A target formation energy among crystals that contain germanium

The question: which of 14 crystals that contain germanium has a formation energy of -0.60 eV/atom, within 0.09 eV/atom? We calculate the formation energy with PBE+U in VASP, one candidate at a time. We start from known values. Earlier calculations give the following volumes per atom:

```
candidate,volume per atom (Å³)
Gd4GeSb7 (P1),27.7
Gd2BeGe3 (Fmmm),19.8
Mn2GeO4 (P2_12_12_1),12.7
EuVGe3 (P6_3/mmc),19.6
BaNiGeO4 (P2_12_12_1),15.5
SrFe2Ge2O8 (P-3),16.1
Nd2EuFeGe2 (Pnma),25.9
CaCrGeO4 (Pnma),13.9
GdAgGe2O6 (C2/c),14.7
Gd2Tl15Ge2 (R-3m),32.8
Eu2ZnGe3 (P-3m1),24.5
RbV3Ge2O9 (P6_3/mmc),14.5
Mg3CoGe2O8 (P2_1/c),11.3
Gd4Os7Ge6 (Im-3m),17.6
```

The choice is guided by earlier results for crystals that contain germanium, in which those with a larger volume per atom mostly have a higher formation energy.

Starting with RbV3Ge2O9, we get -2.37 eV/atom.

That is too low, so next we take a crystal with a larger volume per atom: Nd2EuFeGe2, whose volume per atom is 25.9 Å³. It gives -0.50 eV/atom.

Going by a straight line through the last two points, a volume per atom of about 25.3 Å³ should hit the target. The nearest candidate left is Eu2ZnGe3 (24.5 Å³), giving -0.54 eV/atom.

This crystal meets the target, and we stop after three runs.